## Target strain normal to the plane of AgPd (P3m1): determination of the biaxial strain in the (11-20) plane

Target: a strain normal to the plane of 3.095 % for AgPd (P3m1), within 0.300 %, set by biaxial strain in the (11-20) plane. Runs use PET-OMat-S in UPET. Settings other than -2.4, -1.2, +1.2 and +2.4 % are not available.

The search begins at -1.2 %, giving 1.361 %.

The value so far is too low. Since a crystal that is stretched in a plane usually gets thinner across it, the next setting is -2.4 %, which gives 3.166 %.

The target 3.095 % is met within the tolerance, which ends the search after two runs.

Between the runs, interpolation gives 3.095 % at about -2.35 %.